### Control of the volume per atom of SrCa2F6 (P-3m1) through the biaxial strain in the (0001) plane

The aim was a volume per atom of 14.634 Å³ for SrCa2F6 (P-3m1), within 0.030 Å³, by varying the biaxial strain in the (0001) plane. Calculations used PBE in CP2K. Only -3.6, -2.4, -1.2 and 0 % are available as settings for the runs.

At −1.2 %, the result is 14.788 Å³. It is known that stretching a crystal usually gives it more volume. The result so far was too high, so the next setting was −3.6 %. This gave 14.449 Å³. From a straight line through the last two results, the target lies at about −2.3 %. At −2.4 %, the closest setting, the value is 14.614 Å³. This lies within the tolerance, which ends the search after three runs.